**The volume per atom of Li3Bi (P6_3/mmc) as we varied the strain along [11-20] under uniaxial stress**

The question was at which strain along [11-20] under uniaxial stress the volume per atom of Li3Bi (P6_3/mmc) would reach 21.643 Å³, within 0.020 Å³, and we answered it with PET-OMat-S calculations in UPET 0.3.1. Only the settings 0, +0.8, +1.6 and +2.4 % are admissible for the calculations.

Our first try was at 0 %, which came out at 21.234 Å³. Since stretching a crystal usually gives it more volume, and our value was too low, we went to +1.6 % next. It came out at 21.504 Å³. A straight line through the last two runs reached the target at about +2.42 %. The nearest setting available was +2.4 %, and it gave 21.644 Å³. That was within the tolerance, so we stopped there.